For Ir5Ru (C2/m), we search for the strain along [001] under uniaxial stress that brings the volume per atom to 13.57 Å³ within 0.01 Å³. Each run is an LDA calculation in VASP. Keep in mind that calculations can be run only at -3.6, -2.4, -1.2 and 0 %, so the answer has to be one of these settings.

The search begins at -2.4 %, with a result of 13.66 Å³. The result so far is too high, and stretching a crystal usually gives it more volume. On that basis the search continues with -3.6 %, which returns 13.57 Å³. This meets the target of 13.57 Å³ within the tolerance, so no further runs are needed.